A search is made among 9 crystals of space group P4/mmm for a Debye temperature of 449.1 K, within 9.0 K. One candidate at a time is calculated, with PET-OMAD-S in UPET.

For guidance, the already known mean atomic mass of every candidate is tabulated below.

| candidate | mean atomic mass (u) |
|---|---|
| Sc2AsP | 48.95 |
| ZrHfGe2 | 103.74 |
| TiTa4Mo5 | 125.14 |
| ZnAgPt2 | 140.85 |
| AuPt | 196.03 |
| GeSnS2 | 63.86 |
| CaMg2AsN | 35.52 |
| Y2BiAs | 115.43 |
| GaPt6Pb | 180.93 |

Among crystals of space group P4/mmm, a higher mean atomic mass has mostly gone with a lower Debye temperature in earlier results. The choice is guided by this.

The search starts with CaMg2AsN, for which a Debye temperature of 542.9 K is obtained. The result is too high, so a crystal with a higher mean atomic mass is taken next: GeSnS2, with 63.86 u. It gives 286.0 K. A straight line through the last two points meets the target at a mean atomic mass of about 45.87 u. Sc2AsP is taken as nearest, at 48.95 u, and gives 442.8 K. The target of 449.1 K is met by this crystal. The search is complete after three runs.